Searching among single layers for a given electron affinity

The search concerns 12 single layers. The aim is to find one with an electron affinity of 4.453 eV ± 0.100 eV, calculating the candidates one at a time with optB86b-vdW in VASP. The geometries come from an earlier relaxation with PBEsol. For each candidate, the band gap is already available from previous calculations.

```
candidate  band gap (eV)
GeS                1.312
ZrSn2S6            0.951
Hf3Se5S            0.875
Ge4SeS3            1.200
GeSe               0.908
Hf3SeS5            1.015
InClO              2.783
Ge2SeS             1.117
ZrTi2S6            0.235
HfSe2              0.845
Ge4Se3S            1.002
Bi3SbTe6           0.871
```

Among single layers, a larger band gap has mostly gone with a smaller electron affinity in earlier results. The choice of candidates follows this. Ge4SeS3 is calculated first and gives an electron affinity of 3.353 eV. Since the value is too low, the search moves to a smaller band gap. Bi3SbTe6, with 0.871 eV, gives 4.512 eV. This is the crystal sought. The search ends after two runs.